Which strain along [001] under uniaxial stress gives WB (Cmcm) a volume per atom of 10.499 Å³, within 0.006 Å³? To find out, we calculate the volume per atom with MACE-MPA-0 in MACE at several settings. The choice is restricted to -1.5, -0.75, 0, +0.75 and +1.5 %, since these are the only settings at which a run can be made.

Our first calculation is made at 0 %. It gives 10.441 Å³.

So far the value is too low. Physics gives a clear hint here: stretching a crystal usually gives it more volume. Following that hint, we move to +0.75 % and obtain 10.470 Å³.

A linear estimate from the last two runs puts the target near +1.50 %. The nearest setting we can use is +1.5 %, and it gives 10.498 Å³.

That is close enough to the target of 10.499 Å³, so we stop.